One at a time, 14 crystals of four elements are calculated with PET-MAD-S 1.6+D3(BJ) in UPET until one has a maximum zone-centre phonon frequency without LO shift of 334 cm⁻¹, within 40 cm⁻¹.

From earlier calculations, the candidates have the following values of mean nearest-neighbour distance.

| candidate | structure | mean nearest-neighbour distance (Å) |
|---|---|---|
| Cs2Ca2BrCl5 | Cmmm | 2.920 |
| Y2ScInN4 | C2/m | 2.322 |
| Mo2TeSe2S | P2_1/m | 2.491 |
| GaIn2As2N | I-4m2 | 2.332 |
| Y2Sc3Al2N7 | R3m | 2.215 |
| In2Ag2Te3Se | C2 | 2.683 |
| Bi2TeSeS | R3m | 2.946 |
| InB7P4N4 | Pmm2 | 1.600 |
| Y3Sc2InN6 | Pm | 2.299 |
| MoGeN2F4 | Amm2 | 1.762 |
| Ti2BrN2Cl | Pmm2 | 2.172 |
| Ga3In2As4P | R3m | 2.450 |
| Ba2HfPbO6 | P4/mmm | 2.265 |
| ZrHf2Se3S3 | P3m1 | 2.605 |

For crystals of four elements, earlier results link a larger mean nearest-neighbour distance with a lower maximum zone-centre phonon frequency without LO shift in most cases. That trend steers the choice of candidate.

The first candidate is GaIn2As2N, with a maximum zone-centre phonon frequency without LO shift of 428 cm⁻¹. That is too high, so next comes a crystal with a larger mean nearest-neighbour distance: Ga3In2As4P, at 2.450 Å. It gives 358 cm⁻¹. Having found the crystal that meets the target, the search stops after two runs.